## Finding the strain along [0001] under uniaxial stress that gives AlH3 (R-3c) the wanted minimum direct gap

For AlH3 (R-3c), the minimum direct gap should come to 2.270 eV, within 0.020 eV, and the task is to find the strain along [0001] under uniaxial stress that does this. Calculations are made with PBE in GPAW. Runs are possible only at the following settings: -2, -1, 0, +1 and +2 %.

Starting at 0 %, the calculation gives 2.371 eV. The value is too high, but one point does not show the direction. I try -1 % next, which gives 2.468 eV.

The straight line through the two latest points crosses the target at roughly +1.0 %. At +1 %, the nearest setting, the value is 2.271 eV. The result is within the tolerance, so no further runs are needed. The search took three runs in total.